Calculations with PBE, performed in GPAW 26.7.0, are used to determine the thickness of a film with (11-20) faces at which Al2AsP (R3m) attains an electron affinity of 4.517 eV, within 0.020 eV. The admissible settings for a run are limited to 6, 9.9, 13.9 and 17.9 Å.

At 9.9 Å, the first run yields 4.583 eV. The result exceeds the target, but one run does not indicate the direction of change. A second run at 17.9 Å gives 4.420 eV. The results at 9.9 Å and 17.9 Å bracket the target. The intermediate setting 13.9 Å gives 4.524 eV. As this is within the tolerance of the target value, no further runs were made. The search required three runs.

In order of execution, the runs were as follows.

| thickness (Å) | electron affinity (eV) |
|---|---|
| 9.9 | 4.583 |
| 17.9 | 4.420 |
| 13.9 | 4.524 |